**Selecting one of the crystals that contain mercury by its minimum direct gap**

The aim is to find, among 9 crystals that contain mercury, one whose minimum direct gap is 0.761 eV within 0.030 eV. Candidates are done one at a time, with LDA in FLEUR MaX-R8.1. The crystal structures used here were relaxed beforehand with r2SCAN.

The candidates and their known mean atomic mass are as follows:

```
candidate,structure,mean atomic mass (u)
La2NiHgO6,R-3,63.3
HgTe,P3_221,164.1
K4HgP2,R-3m,59.8
Li4HgP2,R-3m,41.5
Mg4ZnHgO6,P-3m1,38.3
In2HgTe4,I-4,134.4
MgHgS2,R3m,72.3
Cs4HgP2,R-3m,113.5
Cd2HgF6,P-3m1,59.9
```

Earlier results on crystals that contain mercury give a trend. Where the mean atomic mass is higher, the minimum direct gap is mostly smaller. The choice of candidate follows it.

The search starts with Cd2HgF6, whose minimum direct gap is 1.668 eV. Since this exceeds the target, the search moves to a higher mean atomic mass. HgTe has 164.1 u and gives 0.755 eV. This crystal meets the target of 0.761 eV. The search stops here.